The question is which of the 12 crystals of space group P2/m reaches a density of 2.65 g/cm³ within 0.40 g/cm³. Each candidate gets its own calculation with PBEsol in VASP.

The mean atomic mass of each candidate is already known:

| candidate | mean atomic mass (u) |
|---|---|
| Ag2Au2Pt | 161.0 |
| NiIrRu2Si8 | 56.5 |
| Ni2PdPt | 104.7 |
| HfNbW2O8 | 63.9 |
| Hf3Ti5N8 | 55.4 |
| HfTiV2N4 | 48.0 |
| Y2ScInN4 | 49.2 |
| Li7AgO4 | 18.4 |
| MnCrB8 | 19.3 |
| ZnCdAu2 | 142.9 |
| Pb8SeS7 | 122.6 |
| Cr3FeAs4 | 63.9 |

For crystals of space group P2/m, earlier results link mean atomic mass and density. A higher mean atomic mass usually comes with a higher density. The next candidate is chosen on this basis.

The search starts with HfTiV2N4, whose density is 8.46 g/cm³.

Since this exceeds the target, the search moves to a lower mean atomic mass. Li7AgO4 has 18.4 u and gives 2.46 g/cm³.

This is the crystal sought. The search took two runs.